The aim is to find the share of Sn replaced by Ge at which the lattice parameter c of Sn (I4_1/amd) reaches 3.02 Å, within 0.02 Å. This is determined by calculations with PBEsol in VASP 6.6.1. Runs can be performed at 0, 25, 50, 75 and 100 %, and at no other setting.

At 100 %, the first run yields 2.81 Å. The first run used the extreme setting at one end of the available range, and its value was already too low. Only settings on one side of it could therefore raise the value, and the next run used 75 %, which gave 2.92 Å.

From a straight line through the two latest runs, the target lies at about 52 %. The nearest setting available is 50 %. It gives 3.02 Å. This meets the target within the tolerance. In total, three runs were needed.